Finding the biaxial strain in the (001) plane that gives ZrTi2N3 (Immm) a chosen volume per atom

This section searches for the biaxial strain in the (001) plane that gives ZrTi2N3 (Immm) a volume per atom of 10.149 Å³, within 0.010 Å³, using PBEsol in VASP. The workflow can run calculations only at -0.5, 0, +0.5 and +1 %.

At 0 %, the first calculation gives 10.215 Å³. The next run uses −0.5 %. It was chosen because the value so far is too high and because stretching a crystal usually gives it more volume. The result is 10.147 Å³. That is close enough to 10.149 Å³ to fall within the tolerance, and the search stops after two runs.